Calculations with OFR2 in VASP are used to identify which of 15 crystals of four elements reaches a formation energy of -0.63 eV/atom, within 0.10 eV/atom, by taking the candidates one at a time.

For each candidate, the mean atomic mass is known in advance, as shown in the following table.

<table>
<tr><th>candidate</th><th>structure</th><th>mean atomic mass (u)</th></tr>
<tr><td>Ba2Al3FeO8</td><td>P3</td><td>38.53</td></tr>
<tr><td>Ba2TiNbO6</td><td>Fm-3m</td><td>51.14</td></tr>
<tr><td>ZrNb2WN4</td><td>P3m1</td><td>64.61</td></tr>
<tr><td>BaAl2AuGe</td><td>I4mm</td><td>92.18</td></tr>
<tr><td>In3AgAs2Te2</td><td>P-4m2</td><td>107.17</td></tr>
<tr><td>CoNiPdSi6</td><td>P3m1</td><td>43.62</td></tr>
<tr><td>Zr3Ti3SiGe2</td><td>P-62m</td><td>65.62</td></tr>
<tr><td>CdAu2SiTe4</td><td>I-42m</td><td>130.60</td></tr>
<tr><td>KSrTi2O6</td><td>P4/mmm</td><td>31.84</td></tr>
<tr><td>Fe2Ni2Pd5Si</td><td>P4/mmm</td><td>78.93</td></tr>
<tr><td>LaLuAl2O6</td><td>P4/mmm</td><td>46.38</td></tr>
<tr><td>YScC3N6</td><td>Cm</td><td>23.09</td></tr>
<tr><td>AlGaSbAs</td><td>R3m</td><td>73.35</td></tr>
<tr><td>NaMg4As2P</td><td>P4/mmm</td><td>37.63</td></tr>
<tr><td>Ba2NbAlO6</td><td>Fm-3m</td><td>49.05</td></tr>
</table>

In earlier results for crystals of four elements, a higher mean atomic mass has mostly been accompanied by a higher formation energy. We use this trend to decide which of the candidates to examine.

We start with In3AgAs2Te2, for which the calculation gives -0.30 eV/atom. Because the last value is too high, the next candidate should have a lower mean atomic mass. BaAl2AuGe, at 92.18 u, is chosen and yields -0.61 eV/atom. This crystal is therefore the one the search was looking for.